**SrRuO3 (I4/mcm): biaxial strain in the (001) plane required for a given in-plane stress**

We look for the biaxial strain in the (001) plane at which SrRuO3 (I4/mcm) has an in-plane stress of 1.66 GPa, within 0.20 GPa. The runs use MACE-MPA-0 in MACE 0.3.16. Only the following settings are available for calculation: -1, -0.5, +0.5 and +1 %.

The first run, at -1 %, gives -1.76 GPa.

With the value too low, the next setting is chosen on the side indicated by physics: more stretching needs more tensile stress. This gives +0.5 %, with the result 0.84 GPa.

A line through the last two points meets the target at about +0.97 %. The run at +1 %, the nearest setting, yields 1.67 GPa.

The deviation from the target 1.66 GPa is within the tolerance. The search ends here.